To find which of 8 crystals that contain lanthanum has a formation energy of -3.41 eV/atom within 0.10 eV/atom, I calculated the formation energy for one candidate at a time with PBEsol in Quantum ESPRESSO.

The mean atomic mass is already known for every candidate, as listed below.

| candidate | mean atomic mass (u) |
|---|---|
| La2VCoS6 (P4/mmm) | 58.01 |
| La2PN (P4/nmm) | 80.70 |
| LaSeO (Cmce) | 77.96 |
| LaNi5 (P6/mmm) | 72.06 |
| LaCoPb2 (Cmcm) | 153.06 |
| LaCo2As2 (I4/mmm) | 81.32 |
| La3GaN4 (Pm-3m) | 67.81 |
| La3ScO6 (R3) | 55.77 |

What helps in picking candidates is that, for crystals that contain lanthanum, earlier results mostly pair a higher mean atomic mass with a higher formation energy. First up is La2PN, with a formation energy of -1.36 eV/atom. Too high. A lower mean atomic mass should help, so La3ScO6 is next, with a mean atomic mass of 55.77 u, and it gives -3.46 eV/atom. So this crystal is the one, found after two runs.